### A search through films that contain gallium for a specific band gap

Out of 10 films that contain gallium, the goal is one with a band gap of 1.85 eV, within 0.08 eV. Candidates are calculated one after another with LDA in GPAW 26.7.0.

For each candidate, the mean nearest-neighbour distance is known from earlier work. The table lists them.

| candidate | crystal structure | film | mean nearest-neighbour distance (Å) |
|---|---|---|---|
| Ga3AsP2(010) | Imm2 | 17.5 Å | 2.358 |
| GaAlP2(100) | Pmn2_1 | 3.8 Å | 2.284 |
| GaTlSe2(100) | I4/mcm | 7.8 Å | 2.602 |
| LiMg2Ga(110) | Heusler | 6.9 Å | 2.815 |
| GaAlAs2(11-20) | R3m | 4.0 Å | 2.380 |
| NaZn2Ga2(100) | I4/mmm | 5.9 Å | 2.554 |
| GaP(11-20) | wurtzite | 3.8 Å | 2.285 |
| TiNbGa2(110) | Pmmm | 9.1 Å | 2.693 |
| MnGaSn(100) | P4/nmm | 8.1 Å | 2.508 |
| BeGaAgS3(100) | P-1 | 14.6 Å | 2.168 |

Earlier results for films that contain gallium show that those with a larger mean nearest-neighbour distance mostly have a smaller band gap. That is a useful guide when choosing the next candidate.

1. The first candidate is GaTlSe2(100), and its band gap comes out at 0.73 eV.
2. Too low. A smaller mean nearest-neighbour distance should help, so GaP(11-20) is next, with a mean nearest-neighbour distance of 2.285 Å, and it gives 1.88 eV.

So this crystal is the one, found after two runs.